### A wanted mean nearest-neighbour distance among crystals of four elements

A mean nearest-neighbour distance of 2.2203 Å is wanted, within 0.0300 Å. The candidates are 9 crystals of four elements. Each is calculated in turn, with SevenNet-l3i5 in SevenNet.

Known values of mean atomic mass are given for all candidates in the following table.

| candidate | mean atomic mass (u) |
|---|---|
| MgAl4SnO8 (C2/m) | 27 |
| BaSrNCl (R3m) | 69 |
| Cd5TeSe2S2 (Imm2) | 91 |
| AlGa3Ag4Se8 (C2) | 81 |
| ZrHf2SnO8 (Cm) | 58 |
| Ba2CaMoO6 (Fm-3m) | 51 |
| Ta4V2C3N3 (P-62m) | 75 |
| NiCu2Ag3Sb2 (R3m) | 94 |
| Co2Ni2Cu3Pd (Pmm2) | 67 |

Earlier results are available for crystals of four elements. They show that those with a higher mean atomic mass mostly have a larger mean nearest-neighbour distance, and the candidates are chosen accordingly.

The first choice is MgAl4SnO8, with a result of 1.9055 Å.

The result is too low. A higher mean atomic mass is therefore sought. Ba2CaMoO6 is chosen (51 u), and it gives 2.1994 Å.

This crystal is accordingly the one looked for, and no further crystals are examined.